### Finding the biaxial strain in the (001) plane at which KLaRu2O6 (Amm2) reaches a target mean nearest-neighbour distance

At which biaxial strain in the (001) plane the mean nearest-neighbour distance of KLaRu2O6 (Amm2) comes to 2.1357 Å, within 0.0010 Å, is settled here by calculations with MACE-MPA-0 in MACE 0.3.16. Within this work, runs are possible at 0, +1.2, +2.4 and +3.6 % and at no other settings.

Starting at 0 %, the calculation gives 2.1261 Å. It is known that stretching a crystal usually moves its atoms apart. With the present value too low, the next run therefore uses +1.2 %, which yields 2.1351 Å. With this value inside the tolerance, the search is complete after two runs.